# Which of the crystals of space group P4/mmm has the density we want

Goal: find, among 9 crystals of space group P4/mmm, a crystal with a density of 11.8 g/cm³, within 0.3 g/cm³. We run PBEsol in VASP 6.6.1 on one candidate at a time.

What we do know up front is the mean atomic mass of every candidate:

| candidate | mean atomic mass (u) |
|---|---|
| RbMg4As2P | 45 |
| Sr2CaSbN | 70 |
| TiW | 116 |
| NiRuSi2 | 54 |
| TiInRu2 | 91 |
| Ti3Rh2Mo | 74 |
| SmIn5Rh | 118 |
| PdIrSi2 | 89 |
| Cr3Re | 86 |

In crystals of space group P4/mmm, the trend from earlier results is that the density is mostly higher where the mean atomic mass is higher. We'll let that guide the choice.

We start with Ti3Rh2Mo, and its density comes out at 8.4 g/cm³.

This is too low. A crystal with a higher mean atomic mass is next. This is TiInRu2, with a mean atomic mass of 91 u. It gives 10.0 g/cm³.

A straight line through the last two results puts the target at a mean atomic mass of about 110 u. The closest remaining candidate is TiW, at 116 u, and it gives 12.0 g/cm³.

So this is the crystal we were looking for.